Our aim is a strain normal to the plane of 1.1 % for Nb2O5 (Pmm2), within 0.1 %. The setting to vary is the biaxial strain in the (010) plane, and each run is a PBEsol calculation in VASP 6.6.1. Runs can be done at -1.6, -0.8, +0.8 and +1.6 %, but not at any setting in between or beyond.

The first run, at +0.8 %, gives −0.5 %. The value we have is too low, and we know that a crystal that is stretched in a plane usually gets thinner across it. That points us to −1.6 %. This run gives 1.1 %. That falls close enough to 1.1 %, and the search is done.